We have 11 crystals of space group Cc that contain oxygen. We want one with a band gap of 1.61 eV, give or take 0.10 eV. Each candidate is calculated in turn, using PBEsol in GPAW.

We already know the mean nearest-neighbour distance of every candidate from earlier calculations. Here they are.

<table>
<tr><th>candidate</th><th>mean nearest-neighbour distance (Å)</th></tr>
<tr><td>GeCN2O</td><td>1.505</td></tr>
<tr><td>Na4CuO3</td><td>2.089</td></tr>
<tr><td>HfSnO4</td><td>1.928</td></tr>
<tr><td>GeCO4</td><td>1.451</td></tr>
<tr><td>AlInO3</td><td>1.834</td></tr>
<tr><td>PtGeO3</td><td>1.919</td></tr>
<tr><td>SnSiO4</td><td>1.685</td></tr>
<tr><td>TiGeN2O</td><td>1.813</td></tr>
<tr><td>WSnO5</td><td>1.868</td></tr>
<tr><td>Na4GeO3</td><td>2.079</td></tr>
<tr><td>SiGeP2O</td><td>1.933</td></tr>
</table>

Here a rule from crystals of space group Cc that contain oxygen helps. As the mean nearest-neighbour distance goes up, the band gap mostly goes down in these crystals. We choose accordingly.

1. First up: Na4CuO3. We get a band gap of 0.35 eV.
2. To bring the value up, the next candidate has a smaller mean nearest-neighbour distance: PtGeO3 (1.919 Å). The result is 0.39 eV.
3. With the result below the target, the search moved to SnSiO4, whose mean nearest-neighbour distance is smaller at 1.685 Å, and obtained 3.03 eV.
4. A linear estimate gives a mean nearest-neighbour distance of about 1.811 Å. We choose TiGeN2O, whose mean nearest-neighbour distance of 1.813 Å is the closest remaining. The calculation gives 2.58 eV.
5. Above the target, so the next candidate should have a larger mean nearest-neighbour distance. WSnO5, at 1.868 Å, gives 1.68 eV.

This crystal is the one we were looking for.